For ZrTiW2Si4 (Pm), the biaxial strain in the (001) plane is changed until the mean nearest-neighbour distance is 2.516 Å, within 0.003 Å. All runs are done with PBE in VASP 6.6.1. Only the values -1.5, -0.75, 0, +0.75 and +1.5 % can be sampled in the calculations.

The starting point is +0.75 %. It gives 2.547 Å. The value so far is too high. We know that stretching a crystal usually moves its atoms apart. The next run therefore used 0 %. It gave 2.531 Å.

The last two runs, joined by a straight line, point to about −0.70 %. At −0.75 %, the nearest available setting, the result is 2.514 Å. The result is within the tolerance, so the search stops. In total we made three runs.